Selection from crystals that contain indium on the basis of density

For a set of 13 crystals that contain indium, a candidate with a density of 4.705 g/cm³, within 0.200 g/cm³, was sought. The calculations were performed with VASP 6.6.1 and PBEsol, one candidate at a time.

For each candidate, the mean atomic mass is already known and is given in the table below.

```
candidate             structure  mean atomic mass (u)
AlInGe                 P6_3/mmc                  71.5
ScIn3O6                      Cm                  48.5
ZnIn2SnSb4                 Pmm2                 112.6
Sc6AlGa2InN10              Amm2                  34.6
ScNbInC                   P-6m2                  66.2
InAg4Bi                      R3                 125.9
SrInH3         cubic perovskite                  41.1
Al2GaIn3P6                 P3m1                  54.5
Zn3InAs2P                 P-6m2                  70.3
InPd2Bi                  Pmn2_1                 134.2
Mg2In3As3                  P4mm                  77.2
In4SbAsP2                 I-42m                  89.7
In2CuPS2                  I-4m2                  64.7
```

For crystals that contain indium, earlier results indicate that the density is mostly higher when the mean atomic mass is higher. This relation was applied in selecting the candidates.

For Mg2In3As3, the first candidate, the density was calculated as 5.927 g/cm³.

Since the value exceeded the target, In2CuPS2, with a lower mean atomic mass of 64.7 u, was calculated next, yielding 4.819 g/cm³.

Agreement within the tolerance was thereby obtained, and the search among the crystals was ended after two runs.